This report covers a search for the strain along [0001] under uniaxial stress that gives LaLuO3 (P3m1) a density of 8.44 g/cm³ within 0.01 g/cm³, based on PBEsol calculations in GPAW. No settings other than -1, 0, +1 and +2 % can be run.

At 0 %, the first calculation yields 8.40 g/cm³. Status: the value is too low. It is known that stretching a crystal usually lowers its density. Setting -1 % lies on the side this indicates, and its result is 8.44 g/cm³. This meets the target: at -1 % the value is 8.44 g/cm³, after two runs.